Finding a crystal with a given change in volume per atom among arsenic-doped crystals that contain bismuth

Of 9 arsenic-doped crystals that contain bismuth, which reaches a change in volume per atom of −1.090 % (tolerance 0.100 %)? Each candidate is calculated in turn with PET-OMat-S in UPET.

Earlier calculations give the following distance to the site's neighbours for the candidates.

```
candidate    crystal structure                      defect  mean distance to neighbours (Å)
Sc2BiP                P6_3/mmc  As-doped, cell of 32 atoms                             2.87
CdBiS2Br                  C2/m  As-doped, cell of 30 atoms                             2.72
ZnSnBi2O6                   R3  As-doped, cell of 40 atoms                             2.34
Bi                        R-3m  As-doped, cell of 32 atoms                             3.22
BiFeO3                     R3c  As-doped, cell of 40 atoms                             2.16
Bi2O3                     P31c  As-doped, cell of 40 atoms                             1.84
Ti4Bi2O11                 C2/m  As-doped, cell of 51 atoms                             2.28
Sr2Ca2BiSbO               I4mm  As-doped, cell of 35 atoms                             3.31
CuBiSeO                 P4/nmm  As-doped, cell of 32 atoms                             2.48
```

The choice of candidate relies on earlier results for arsenic-doped crystals that contain bismuth, in which a larger distance to the site's neighbours mostly came with a smaller change in volume per atom.

First candidate: As-doped ZnSnBi2O6, with a change in volume per atom of 1.301 %.

The result is too high. The next candidate is As-doped Bi, with a larger distance to the site's neighbours of 3.22 Å. It gives −1.136 %.

The target was −1.090 %, and this crystal meets it. Search stopped after two runs.